The aim is to find the biaxial strain in the (001) plane at which Ta3CN2 (Amm2) has a density of 13.77 g/cm³, within 0.01 g/cm³. The density is calculated with PBE in VASP 6.6.1. The available settings are limited to -1.5, -1, -0.5 and 0 %.

We start at 0 %, which gives 13.68 g/cm³. It is known that stretching a crystal usually lowers its density. With the value so far too low, the search moves to -0.5 %, which yields 13.77 g/cm³. This run is within the tolerance, and the search concludes after two runs.